The aim was to identify which of 12 crystals that contain oxygen had a band gap of 3.51 eV within 0.20 eV. Candidates were calculated one after the other with r2SCAN in the unnamed plane-wave code. The mean atomic mass, already known for every candidate, is listed in the following table.

```
candidate  structure  mean atomic mass (u)
NaCrO2          R-3m                 26.75
SrO         P4_2/mnm                 51.81
SrO2          I4/mmm                 39.87
Mg2SO          P-4m2                 24.17
Si3SnO8         Cmmm                 27.58
Ti3SiO8           P1                 24.97
SnO            P-62m                 67.35
SiO2           I-43m                 20.03
SnO        CsCl type                 67.35
Ca2SeO          R-3m                 43.78
TiO2        fluorite                 26.62
Ag2O3           Fdd2                 52.75
```

Among crystals that contain oxygen, a higher mean atomic mass had mostly gone with a smaller band gap in earlier results, and this was used to select the next candidate.

1. For SrO, calculated first, the band gap came out as 2.67 eV.
2. Since the value fell short of the target, the next candidate was chosen with a lower mean atomic mass. The calculation for Ca2SeO (43.78 u) yielded 2.11 eV.
3. Against the expected tendency, Ca2SeO gave a value further from the target. The mean atomic mass was therefore not the only factor, and the search went on. As the result was too low, Si3SnO8 followed, with a lower mean atomic mass of 27.58 u. It gave 4.35 eV.
4. Since the value exceeded the target, the next candidate was chosen with a higher mean atomic mass. The calculation for SrO2 (39.87 u) yielded 3.48 eV.

After four runs, SrO2 was found to meet the target, with 3.48 eV.